The aim here is to find the pressure at which the lattice parameter c of HfSnO4 (Cmmm) equals 3.1919 Å to within 0.0010 Å. The calculations use PBEsol as implemented in GPAW. Calculations are available only at 0, 2.5, 5 and 7.5 GPa.

The first run, at 0 GPa, gives 3.1992 Å.

It is known that pressure usually shortens the lattice parameters. Given a result that is too high, the search continued with 2.5 GPa, which gave 3.1916 Å. This meets the target 3.1919 Å within the tolerance, and no further run is needed.